A target density among crystals that contain selenium

We search 14 crystals that contain selenium for a density of 5.6 g/cm³, within 0.1 g/cm³. Candidates are calculated one by one with PBE+D3(BJ) in VASP.

As a guide, here is the known mean atomic mass of every candidate.

```
candidate             mean atomic mass (u)
NaTi3Se6 (P-3m1)                        64
Hg5Te3Se2 (R3m)                        154
SnSeS (Cc)                              77
Sn3Se2S4 (P-1)                          71
HgSnSe2 (P-6m2)                        119
Ga3In9Te5Se6S (P31m)                    99
Zr4TeSe6S (Pm)                          83
ZrHf4Se10 (C2/m)                       106
TiMoSe2O2 (P-6m2)                       56
TaWSe3S (Pm)                           106
GaInSeS (P-6m2)                         74
NbMo3Se2S6 (Pm)                         61
TiPtSe2S2 (C2/m)                        78
AlInTeSe2 (R3m)                         85
```

Among crystals that contain selenium, those with a higher mean atomic mass mostly have a higher density, according to earlier results. The search follows this.

The first calculation, for GaInSeS, gives a density of 4.8 g/cm³. Since the value is too low, the next candidate has a higher mean atomic mass. That is AlInTeSe2, with 85 u. Its result is 5.8 g/cm³. A linear estimate from the last two points gives a mean atomic mass of about 83 u. Of those left, Zr4TeSe6S comes nearest, with 83 u. It gives 5.6 g/cm³. This is the crystal we looked for.